## Searching among crystals that contain tungsten for a crystal with a chosen formation energy

Calculations at the r2SCAN level in VASP are used here to find, one by one, which of 12 crystals that contain tungsten has a formation energy of -0.7984 eV/atom, within 0.0700 eV/atom.

Listed here is mean nearest-neighbour distance for the candidates, as found in earlier calculations.

```
candidate    structure  mean nearest-neighbour distance (Å)
Pd7W             Fm-3m                                 2.76
TaVW2             Pmmm                                 2.73
CrW2MoN4          P3m1                                 2.12
TaNbW2S5O3          Cm                                 2.15
Hf3WO8            C222                                 2.04
TaVWP3              Cm                                 2.43
CdWSe4            Pnc2                                 2.52
Nb3AlPtW3           R3                                 2.60
WBi2O6            Cmce                                 2.05
W3MoSi7Ge         Amm2                                 2.59
IrWO5             Amm2                                 1.89
TaWMo2As2P2         Pm                                 2.49
```

Among crystals that contain tungsten, a larger mean nearest-neighbour distance has mostly gone with a higher formation energy in earlier results, and the choice here follows this.

A first calculation on Nb3AlPtW3 yields -0.1757 eV/atom. Since the result is above the target, TaWMo2As2P2 is chosen next for its smaller mean nearest-neighbour distance of 2.49 Å. Its result is -0.4750 eV/atom. Next, TaVWP3 is chosen, since its mean nearest-neighbour distance of 2.43 Å lies nearest to the 2.37 Å given by a straight line through the last two results. It gives -0.7631 eV/atom. Here the result is within the tolerance around the target -0.7984 eV/atom, so this is the crystal sought.